This search asks which of 12 crystals that contain tin reaches an effective electron mass of 0.19 mₑ, within 0.01 mₑ. We use LDA in VASP and calculate one candidate at a time. The structures themselves come from an earlier relaxation with PBEsol, not from the method used for the properties. The table below lists the band gap for each candidate, taken from earlier calculations.

\begin{tabular}{lrr}
\hline
candidate & structure & band gap (eV) \\
\hline
Sr4GeSnO8 & C2/m & 2.8 \\
HfSnO4 & P2\_1/m & 2.7 \\
Cd2GeSnO6 & R3 & 0.9 \\
MgCdGeSnO6 & R3 & 1.6 \\
BaSrZrSnO6 & Pmmm & 3.6 \\
Sr4SnPbO8 & C2/m & 2.1 \\
HfSnPb2O6 & P4/mmm & 2.4 \\
Zr2HfSnO8 & Amm2 & 2.9 \\
HfSnPb2O6 & I4mm & 2.3 \\
Mg2GeSnO6 & R3 & 2.6 \\
CsRbSnCl6 & R-3m & 2.4 \\
ZnSnO3 & R32 & 1.1 \\
\hline
\end{tabular}

A useful guide here comes from earlier results for crystals that contain tin. In these, a larger band gap is mostly found together with a larger effective electron mass, and we chose candidates accordingly.

Our first choice is CsRbSnCl6, with a calculated effective electron mass of 0.48 mₑ.

We need to bring the value down, so the next crystal should have a smaller band gap. We pick ZnSnO3 (1.1 eV) and get 0.19 mₑ.

So this is the crystal that was sought, and the search ends at this point.